Target: a band gap of 5.70 eV, within 0.20 eV, among 11 crystals of three elements. Candidates are calculated sequentially with G0W0@PBE in VASP 6.6.1. These calculations start from structures that had already been relaxed with r2SCAN.

For all candidates, the mean atomic mass is available in advance:

```
candidate                  mean atomic mass (u)
MgZrO3 (cubic perovskite)                 32.71
GeSnO4 (C2)                               42.56
Al2GaAs3 (P3m1)                           58.08
BiSeI (Pnma)                             138.28
Ge5Te4S (Cm)                              90.56
AlGa4As5 (I-4)                            68.05
Ga4As3P (P-43m)                           66.83
LaYO3 (P3m1)                              55.16
Na2GeO3 (Cmc2_1)                          27.77
Al3SbAs2 (I-4m2)                          58.76
ZrTi3O8 (P2/m)                            30.23
```

The search draws on a trend seen in earlier results for crystals of three elements, where a higher mean atomic mass mostly comes with a smaller band gap.

The search starts with GeSnO4. Its band gap comes out at 4.90 eV. Since the value is too low, Na2GeO3 is tried next because of its lower mean atomic mass of 27.77 u. Its result is 5.70 eV. This crystal meets the target of 5.70 eV, which concludes the search after two runs.